### Finding the thickness of a film with (110) faces that gives ZnS (zinc blende) the wanted surface energy

Problem: at which thickness of a film with (110) faces does the surface energy of ZnS (zinc blende) reach 0.426 J/m², to within 0.005 J/m²? We answer this with PBEsol calculations in VASP. Keep in mind that calculations are available only at 3.8, 7.6, 11.4 and 15.1 Å, so the answer has to be one of these settings.

We start at 11.4 Å and obtain 0.525 J/m². Since the result lies above the target and a single run shows no trend, we add a run at 3.8 Å. It gives 0.425 J/m². At 3.8 Å we obtain 0.425 J/m², which is close enough to 0.426 J/m². The search took two runs.